At what share of Nb replaced by V does the lattice parameter b of Nb2O5 (C2/c) come to 4.9440 Å, within 0.0010 Å? To answer this, we ran calculations with MACE-MPA-0+D3(BJ) in MACE at a sequence of settings. Our runs are restricted to 0, 5, 8.33 and 12.5 %, which means any answer must come from among these points.

A first run at 12.5 % yielded 4.9276 Å. Since the first result was too low and had come from a setting at the edge of the range, every remaining candidate lay on a single side of it. The search moved to 8.33 %, and this run gave 4.9375 Å. The last two runs, joined by a straight line, point to about 5.6 %. At 5 %, the nearest setting we could use, the calculation gave 4.9445 Å. This lies within the tolerance, so the search ended here after three runs.